Task: which of 10 crystals of the Cu3Au type has a lattice parameter a of 4.255 Å, within 0.020 Å? We calculate the lattice parameter a with rSCAN in GPAW, one candidate at a time. We already know the mean atomic mass of all candidates. The table gives it.

```
candidate  mean atomic mass (u)
LuTl3                    197.03
NaPb3                    161.15
LaIn3                    120.84
YIn3                     108.34
VPd3                      92.55
LuGa3                     96.03
NaIn3                     91.86
ScIn3                     97.35
LuIn3                    129.86
NaGe3                     60.22
```

For crystals of the Cu3Au type, earlier results show that a higher mean atomic mass mostly goes with a larger lattice parameter a. We use this to pick the next candidate.

The first candidate is ScIn3. The calculation gives 4.484 Å.

The result is too high, so we go to a lower mean atomic mass. The next candidate is NaGe3 (mean atomic mass 60.22 u). We get 4.250 Å.

This value is close enough to 4.255 Å. We have found our crystal.